At which pressure does the lattice parameter a of GeSb2Te4 (I-4m2) come to 6.039 Å, within 0.004 Å? I used MACE-MPA-0 calculations in MACE to find out. Only the settings 0, 0.5, 1 and 2 GPa are open to calculation here.

My first run was at 0 GPa, and the result is 6.122 Å. The current value is too high. From physics, pressure usually shortens the lattice parameters. The next setting is therefore 0.5 GPa, and there the value is 6.099 Å. Taking the last two runs and joining them by a straight line gives about 1.80 GPa for the target. Running 2 GPa, the closest available, gives 6.037 Å. This is within the tolerance, so I ended the search here.

The table below records every run, in the order in which I performed them.

```
pressure (GPa)  a (Å)
0               6.122
0.5             6.099
2               6.037
```